A search is made among 10 crystals that contain sulfur for an elastic constant C12 of 115 GPa, within 2 GPa. One candidate at a time is calculated, with SevenNet-l3i5 in SevenNet. The candidates and their volume per atom, taken from earlier calculations:

| candidate | structure | volume per atom (Å³) |
|---|---|---|
| InAg2BS4 | I-4 | 20.83 |
| MnCd4S5 | P3m1 | 25.41 |
| NbSF2 | P4/mmm | 20.39 |
| Cd4TeSeS2 | P3m1 | 29.50 |
| CaYAsS | P4/mmm | 24.07 |
| ZnIn2S4 | I-4 | 25.01 |
| Al4CSN2 | I-42m | 12.72 |
| Mg2Cu2SeS3 | P3m1 | 21.13 |
| AlGaS3 | R-3 | 18.10 |
| InAgTeS | R3m | 23.98 |

The choice was guided by earlier results for crystals that contain sulfur: where the volume per atom is larger, the elastic constant C12 is mostly lower.

1. A first calculation, for InAg2BS4, gives 59 GPa.
2. The result is too low, so a crystal with a smaller volume per atom is taken next: Al4CSN2, with 12.72 Å³. It gives 116 GPa.

This crystal matches the target, so the search is stopped. Total: two runs.